# On the shear strain between [001] and [010] required for a chosen mean nearest-neighbour distance in Al2Ga2AsP3 (Amm2)

The aim is to find the shear strain between [001] and [010] that brings the mean nearest-neighbour distance of Al2Ga2AsP3 (Amm2) to 2.3610 Å with a tolerance of 0.0008 Å. Calculations are carried out at the SevenNet-l3i5+D3(BJ) level in SevenNet. No settings other than 0, +1.8, +3.6 and +5.4 % were included in the calculations.

Starting at +5.4 %, we obtain 2.3551 Å. Because the first run, performed at the limiting setting, fell short of the target, the search is confined to one side, and +1.8 % is evaluated next, yielding 2.3628 Å. With the target bracketed by +1.8 % and +5.4 %, the next calculation is performed at +3.6 %, giving 2.3590 Å. Although the results for the adjacent settings +1.8 % and +3.6 % enclose the target of 2.3610 Å, neither is sufficiently close. The search therefore ends without a match, the best result being 2.3628 Å for +1.8 %. Interpolating linearly gives an estimate of roughly +2.7 %.